## A crystal of specified mean nearest-neighbour distance from crystals of space group P-6m2

PBE calculations in VASP, one candidate at a time, seek a mean nearest-neighbour distance of 2.59 Å (within 0.02 Å) among 10 crystals of space group P-6m2. The table gives the mean atomic mass, already known, for every candidate.

| candidate | mean atomic mass (u) |
|---|---|
| Nb3VN4 | 48 |
| Mn4SbAs3 | 71 |
| Co2NiSiGe | 55 |
| Al3Co2Cu3 | 49 |
| InAg4Ge | 103 |
| YMn6GeSn5 | 83 |
| Na2NCl | 24 |
| CsRbMg2Cl6 | 48 |
| Al5Co3Ir2 | 70 |
| LaNiAg | 102 |

Earlier results for crystals of space group P-6m2 show that a higher mean atomic mass mostly goes with a larger mean nearest-neighbour distance. This guides the choice among the candidates.

First candidate: YMn6GeSn5, giving 2.71 Å. Since the value is too high, the search moves to a lower mean atomic mass: Al5Co3Ir2 (70 u), giving 2.58 Å. This crystal meets the target 2.59 Å within the tolerance and ends the search after two runs.